I searched 10 crystals that contain molybdenum for a formation energy of -1.28 eV/atom, allowing 0.05 eV/atom either way, calculating one candidate at a time with PBEsol in CP2K.

For reference, this table shows the mean nearest-neighbour distance of each candidate from earlier calculations.

```
candidate   structure  mean nearest-neighbour distance (Å)
HfMoN2           P312                                2.206
TiTaMo2          P4mm                                2.724
WMoSiC           P3m1                                2.281
HfNbRu2Mo4     P4/mmm                                2.718
HfMoN2          P-3m1                                2.209
Ti2MoCN2         P3m1                                2.107
NbMo             Cmmm                                2.764
Hf2Mo2C3N         R3m                                2.196
WMoO6          P4/mmm                                1.895
TaMoSi2          R-3m                                2.505
```

For crystals that contain molybdenum, the earlier data suggest a pattern: the mean nearest-neighbour distance and the formation energy mostly rise together. So when I needed a higher formation energy, I looked at candidates with a larger mean nearest-neighbour distance.

I calculated TaMoSi2 first. The result was 0.10 eV/atom.

Too high. I picked WMoO6 next, with a smaller mean nearest-neighbour distance of 1.895 Å, and obtained -2.07 eV/atom.

From a linear estimate through the last two results, the target lies near a mean nearest-neighbour distance of 2.117 Å. The closest remaining candidate is Ti2MoCN2, at 2.107 Å. It gave -1.25 eV/atom.

With this result within the tolerance, the search is over after three runs, and this is the crystal I was after.